Using optB86b-vdW in VASP 6.6.1, we calculate the ionisation energy of 12 films with (010) faces one at a time until one reaches 6.7 eV, within 0.1 eV. The crystal structures entering these calculations had been relaxed with PBEsol in a prior step. Earlier calculations give the band gap of each candidate, as listed in the following table.

| candidate | crystal structure | film | band gap (eV) |
|---|---|---|---|
| CsHClF(010) | Ima2 | 10.3 Å | 4.826 |
| SiGe3(010) | Imm2 | 13.1 Å, H-capped | 0.332 |
| Ga2Se3(010) | Cc | 17.5 Å | 1.243 |
| Ga3InN4(010) | Cm | 4.9 Å | 0.845 |
| BaCSNCl(010) | P2_1/m | 11.4 Å | 3.858 |
| CsPbBr3(010) | Pnma | 9.1 Å | 3.179 |
| MgZnO2(010) | Pmc2_1 | 5.6 Å | 2.044 |
| GeSnTe2(010) | Cm | 8.6 Å | 0.445 |
| Ge2TeS(010) | Cm | 11.9 Å | 0.714 |
| Ge2SiN4(010) | P2_1/m | 7.6 Å | 0.928 |
| Mg2SnS3(010) | Immm | 5.5 Å | 2.087 |
| Mg2SeS(010) | Pmmn | 21.3 Å | 1.969 |

Among films with (010) faces, a larger band gap has mostly gone together with a higher ionisation energy in earlier results, and the search makes use of this.

1. The search starts with MgZnO2(010), whose ionisation energy is found to be 5.6 eV.
2. That falls short of the target, which points to a larger band gap. The next candidate is CsHClF(010) (4.826 eV), and it yields 6.7 eV.

This crystal is therefore the one being looked for, and the search stops.